From a set of 8 crystals that contain niobium, a crystal with a band gap of 2.530 eV is sought, with a tolerance of 0.100 eV. The band gap is computed for one candidate at a time using SCAN in VASP. The geometries were taken from an earlier relaxation carried out with PBEsol.

The known values of mean atomic mass for the candidates are given below.

| candidate | structure | mean atomic mass (u) |
|---|---|---|
| Ta2NbAsO10 | Cm | 49.3 |
| Ta2NbPO10 | Cm | 46.1 |
| HfTaNb2N4 | P4/mmm | 75.2 |
| Li4ScNbN4 | P2/m | 22.2 |
| Nb2N | P-31m | 66.6 |
| Ta3NbO8 | C2/m | 63.6 |
| Ta2NbSbO10 | Cm | 52.6 |
| CaNb2PbO6 | Amm2 | 52.9 |

In earlier results for crystals that contain niobium, those with a higher mean atomic mass have mostly shown a smaller band gap. The search makes use of this relation when selecting candidates.

CaNb2PbO6 is taken as the first candidate. The calculated band gap is 0.000 eV. As the result is too low, a candidate with a lower mean atomic mass is taken next. For Ta2NbPO10 (46.1 u), the calculation gives 2.557 eV. The target of 2.530 eV is met by Ta2NbPO10, which gives 2.557 eV. In total, two runs were required.